Tuning the ionisation energy of InAs (zinc blende) by thickness of a film with (110) faces

The aim is the thickness of a film with (110) faces that brings the ionisation energy of InAs (zinc blende) to 5.10 eV within 0.01 eV. The calculations use PBE in GPAW 26.7.0. Calculations are available only at 4.4, 6.5, 8.7 and 10.9 Å.

At 6.5 Å, the first calculation yields 4.91 eV. Since the result falls short of the target and the direction of change is not yet known, a second run follows at 8.7 Å, yielding 4.90 eV. The last step moved in the wrong direction, so the next run is at 4.4 Å, on the other side. It gives 5.10 eV. With this, the search for 5.10 eV is complete after three runs.